## Finding the biaxial strain in the (001) plane that gives Zr2HfTiO8 (C222) the wanted volume per atom

The goal is a volume per atom of 12.914 Å³ for Zr2HfTiO8 (C222), with a tolerance of 0.020 Å³, and the setting we vary is the biaxial strain in the (001) plane. Each run is an LDA calculation in VASP 6.6.1. The set of possible runs is limited to -3, -2, -1 and 0 %.

Our first setting is 0 %, and it gives 13.116 Å³. The current value is too high. It is known that stretching a crystal usually gives it more volume. Following that, the next setting is -2 %, with a result of 12.912 Å³. That meets the target of 12.914 Å³ within the tolerance. The search took two runs in total.